Which pressure gives ScAgF4 (P4/mmm) the wanted band gap

The question here is which pressure brings the band gap of ScAgF4 (P4/mmm) to 2.32 eV, within 0.02 eV. I ran revTPSS in VASP 6.6.1 to find it. Before these calculations I relaxed the structures with PBEsol. The available runs cover 0, 4, 8 and 16 GPa and nothing in between.

Starting at 4 GPa, I obtain 2.41 eV. Since the result is too high and one point gives no direction, I add a run at 16 GPa. It gives 2.16 eV.

A linear estimate gives about 8.3 GPa. The nearest available setting is 8 GPa, and there the value is 2.31 eV. This lies close enough to the target of 2.32 eV, and I stopped after three runs.